The aim was to find the biaxial strain in the (010) plane at which the band gap of AlInO3 (Cm) reached 1.675 eV, within 0.020 eV. This was answered with PBEsol calculations in SIESTA 5.4.2. Before these calculations, the structures had been relaxed with PBE. Only the settings -1, 0, +1 and +2 % were available for the runs.

The search began at +2 %, which gave 1.552 eV. After the first run at an extreme setting gave a value that was too low, the search was limited to settings on one side. The result for 0 % was 1.802 eV. From the last two runs, a linear estimate pointed to about +1.0 %. At +1 %, the nearest setting available, the result was 1.679 eV. That met the target of 1.675 eV within the tolerance, so the search stopped.